We asked at which biaxial strain in the (0001) plane the density of Al6SbAs5 (P3m1) reaches 3.67 g/cm³, to within 0.01 g/cm³, and answered this with PBE calculations in VASP 6.6.1. The setting can take only the values -0.5, 0, +0.5 and +1 %, and no other values were available for the calculations.

A first run at 0 % gives 3.70 g/cm³. At this point the value is too high. It is known that stretching a crystal usually lowers its density. Following this, we chose +0.5 %, which gives 3.67 g/cm³. This value is close enough to the target of 3.67 g/cm³, and no further runs are needed.